Calculations with GFN1-xTB in tblite 0.8.0 are used to identify the biaxial strain in the (001) plane that brings the maximum zone-centre phonon frequency without LO shift of AlGa2As3 (Imm2) to 317.6 cm⁻¹, within 1.0 cm⁻¹. Results can be obtained at -2, -1, 0, +1 and +2 %, and at no other settings.

The first run, at 0 %, gives 324.8 cm⁻¹. This value is too high, and a single run does not indicate in which direction to proceed. A second run is therefore made at -2 %, giving 339.5 cm⁻¹. According to a linear estimate from the last two runs, the target lies at about +1.0 %. The calculation is carried out at +1 %, the nearest available setting, and produces 317.6 cm⁻¹. This agrees with the target within the tolerance, so no further calculation is required.